This entry searches 12 crystals of space group I-4m2 for an elastic constant C44 of 40 GPa within 2 GPa. Each candidate is calculated in turn with MACE-MPA-0 in MACE.

The following values of mean nearest-neighbour distance come from earlier calculations on the candidates.

```
candidate    mean nearest-neighbour distance (Å)
Mg3Te2Se                                  2.7148
YTaSiGeO8                                 1.7900
MnMoB2                                    2.0075
ZrNbSi2O8                                 1.7261
LaNbGe2O8                                 1.8612
Ga3As2P                                   2.4404
In3As2P                                   2.6382
Zn3Se2S                                   2.4324
Al4GaSb2As3                               2.5379
Al3As2P                                   2.4319
HfCdAs2O8                                 1.8109
Si5GeC4                                   1.9507
```

The candidates are crystals of space group I-4m2. Earlier results for crystals of space group I-4m2 indicate that a larger mean nearest-neighbour distance mostly comes with a lower elastic constant C44, and this guides which candidate is tried. A first calculation for HfCdAs2O8 yields 48 GPa. The next candidate, Si5GeC4, has a larger mean nearest-neighbour distance of 1.9507 Å and gives 88 GPa. Contrary to the rule of thumb, Si5GeC4 moves the result away from the target, which shows that the mean nearest-neighbour distance is not the only factor. The search continues. The next candidate, Al3As2P, has a larger mean nearest-neighbour distance of 2.4319 Å and gives 52 GPa. The last two results, joined by a straight line, point to a mean nearest-neighbour distance of about 2.5923 Å. Of the remaining crystals, In3As2P (2.6382 Å) is nearest, with 33 GPa. A linear estimate through the last two points gives a mean nearest-neighbour distance of about 2.5622 Å, so Al4GaSb2As3, at 2.5379 Å, is next. It yields 42 GPa. This crystal is the one that was looked for. No further candidates are checked.